## Choice of the biaxial strain in the (10-10) plane for a wanted density in ScGaIn2O6 (R3)

The task is set for ScGaIn2O6 (R3). At which biaxial strain in the (10-10) plane does its density come to 6.464 g/cm³, within 0.020 g/cm³? Calculations with PBEsol in VASP are used to answer this. No settings other than -3, -1.5, 0, +1.5 and +3 % can be used for the runs.

A first run at 0 % gives 6.250 g/cm³. The present value is too low. The side to search is set by a known relation: stretching a crystal usually lowers its density. Accordingly -3 % is used. It yields 6.451 g/cm³. The result is close enough to 6.464 g/cm³, and the search is complete.